## Which of the crystals of space group P2/m has the wanted density of states near the Fermi level

Below, 11 crystals of space group P2/m are examined one at a time until one has a density of states near the Fermi level within 0.040 states/eV per atom of 0.348 states/eV per atom. Each density of states near the Fermi level is calculated with PBE in Elk 10.4.9. All crystal structures were first relaxed with PBEsol, and the calculations were then done on those structures. Each candidate's mean atomic mass is known in advance and appears in the table below.

| candidate | mean atomic mass (u) |
|---|---|
| TiMo5 | 87.9 |
| Cu3PtSn4 | 107.6 |
| WMo5 | 110.6 |
| Mn2CoNi | 56.9 |
| Au3PtSn4 | 157.6 |
| TaMo3 | 117.2 |
| NiMo3 | 86.6 |
| TaMo5 | 110.1 |
| ScNb3 | 80.9 |
| NbMo3 | 95.2 |
| NiIrRu2 | 113.3 |

The choice is guided by what earlier results show for crystals of space group P2/m: where the mean atomic mass is higher, the density of states near the Fermi level is mostly lower.

We start with Mn2CoNi. Its density of states near the Fermi level is 1.513 states/eV per atom. The result lies above the target, so the search moves to a higher mean atomic mass. TaMo3, at 117.2 u, gives 0.441 states/eV per atom. The value is too high, which points to a higher mean atomic mass. The next choice, Au3PtSn4 at 157.6 u, yields 0.343 states/eV per atom. So this is the crystal that was looked for, and no further candidates need to be checked.